I wanted to find, among 8 crystals with the rock-salt structure, one with a lattice parameter a of 3.694 Å give or take 0.070 Å. Each candidate was calculated in turn with PBE+D3(BJ) in VASP. For each candidate I already had the mean atomic mass, shown in this table.

| candidate | mean atomic mass (u) |
|---|---|
| BiTe | 168 |
| PtSe | 137 |
| NiH | 30 |
| CdSe | 96 |
| PbSe | 143 |
| AlCl | 31 |
| ZrN | 53 |
| WGe | 128 |

Earlier results for crystals with the rock-salt structure suggest that the lattice parameter a is mostly larger when the mean atomic mass is higher. That guided my choice. The first run, on CdSe, gives 5.662 Å. This is too high, so a crystal with a lower mean atomic mass is next: NiH, with 30 u. It gives 3.677 Å. That matches 3.694 Å, so this is the crystal I was after, found in two runs.